Among 11 crystals that contain zirconium, we look for a formation energy of -1.7964 eV/atom, within 0.1000 eV/atom. The formation energy of each candidate is calculated in turn, with PBEsol in Quantum ESPRESSO 7.5.

Before starting, it helps to look at what is already known. The mean nearest-neighbour distance of each candidate has been calculated before and is given below.

```
candidate             mean nearest-neighbour distance (Å)
Zr12AlInCo2Sb2 (P-6)                                 2.76
Zr3Sn3N8 (R-3m)                                      2.11
BaCa3Zr4O12 (P-42m)                                  2.17
Ca2ZrTiO6 (Fm-3m)                                    2.11
ZrIrSi2 (Pmc2_1)                                     2.52
Zr4CN3 (Pm-3m)                                       2.29
ZrTi4N5 (R-3m)                                       2.12
ZrSO (P2_13)                                         2.24
ZrHfS4 (Cmmm)                                        2.50
Zr3HfO8 (I-42m)                                      2.07
Zr2HfAl3Ni3 (Amm2)                                   2.55
```

We can use what is known about crystals that contain zirconium. In earlier results, those with a larger mean nearest-neighbour distance mostly had a higher formation energy, and we choose the next candidate accordingly.

1. The search starts at ZrIrSi2, and the formation energy we obtain is -0.6206 eV/atom.
2. To bring the result down, we pick a crystal with a smaller mean nearest-neighbour distance, namely Zr4CN3 at 2.29 Å. The calculation gives -1.7418 eV/atom.

That is within the tolerance, so this crystal is the one we wanted.